At which biaxial strain in the (001) plane does the mean nearest-neighbour distance of Sr3ZrHf2O9 (P4/mmm) reach 2.2400 Å, within 0.0020 Å? Calculations with PBEsol in the unnamed plane-wave code are used to answer this question. Within this study, a crystal can be computed at -3, -1.5, 0, +1.5 and +3 % only.

The first run, at 0 %, gives 2.2248 Å.
It is well established that stretching a crystal usually moves its atoms apart. As the current result was too low, the setting +3 % was the sensible next choice, and it returned 2.2469 Å.
A straight line through the last two runs reaches the target at about +2.1 %. The nearest available setting is +1.5 %, which gives 2.2359 Å.
The target of 2.2400 Å lies between the results for +1.5 % and +3 %, two settings that sit next to each other, and both fall outside the tolerance. The better of them is +1.5 %, with 2.2359 Å. Were a setting between them available, linear interpolation indicates it would lie near +2.1 %.

The table below lists every run described above, in the order in which the runs were carried out.

| strain (%) | mean nearest-neighbour distance (Å) |
|---|---|
| 0 | 2.2248 |
| 3 | 2.2469 |
| 1.5 | 2.2359 |